We wanted to find the strain along [0001] under uniaxial stress at which TiSiC2 (R3m) had a band gap of 1.319 eV, give or take 0.005 eV. For that we ran PBE in Quantum ESPRESSO. Only the settings -2, -1, 0, +1 and +2 % are admissible for the calculations.

The first run, at 0 %, gave 1.274 eV. The value so far was too low. One point could not tell us the direction, so a second run at +1 % was needed, and it gave 1.250 eV.

From the last two runs, a linear estimate gave about -1.9 %. We could not run exactly there, so we took -2 % and got 1.321 eV. This result was close enough to the target of 1.319 eV, and the search ended after three runs.